Which of 12 crystals of space group I-4m2 that contain phosphorus reaches an elastic constant C33 of 127.5 GPa within 2.0 GPa? We answer this by calculating each candidate in turn with MACE-MPA-0 in MACE 0.3.16.

From earlier calculations, the formation energy of each candidate is known:

```
candidate  formation energy (eV/atom)
Al5As4P                       -0.5103
In5AsP4                       -0.2342
Ga5AsP2N2                     -0.2272
Al4GaP5                       -0.5924
GaIn4As4P                     -0.2541
AlIn2Sb2P                     -0.1543
YCoCuP2                       -0.8010
In3SbP2                       -0.1687
Ga2InAs2P                     -0.3112
AlGa4As4P                     -0.3909
CaNiAuP2                      -0.5455
In2BAsP2                       0.0631
```

The choice follows a trend in earlier results for crystals of space group I-4m2 that contain phosphorus: a higher formation energy usually comes with a lower elastic constant C33.

Our first calculation, on In2BAsP2, returns 119.4 GPa. The result falls short of the target. We therefore pick AlIn2Sb2P, whose formation energy is lower at -0.1543 eV/atom, and obtain 71.8 GPa. Against expectation from the formation energy, the value for AlIn2Sb2P lies further from the target. We carry on with the search. Since the value lies below the target, we choose a lower formation energy and calculate Al4GaP5 (-0.5924 eV/atom), which gives 128.7 GPa. The search therefore ends with this crystal after three runs.